Target for HCl (I4mm): a lattice parameter c of 4.978 Å, within 0.020 Å. I vary the pressure and calculate each setting with PET-MAD-S 1.6+D3(BJ) in UPET. My calculations are restricted to 0, 1, 2, 3 and 4 GPa, so the answer has to come from those runs.

Starting point: 0 GPa, giving 5.098 Å. Pressure usually shortens the lattice parameters. With the current value too high, that points me to 1 GPa, and the run there gives 4.966 Å. That is within the tolerance, so I stop here after two runs. By interpolation between runs, I put the exact crossing of 4.978 Å at about 0.91 GPa.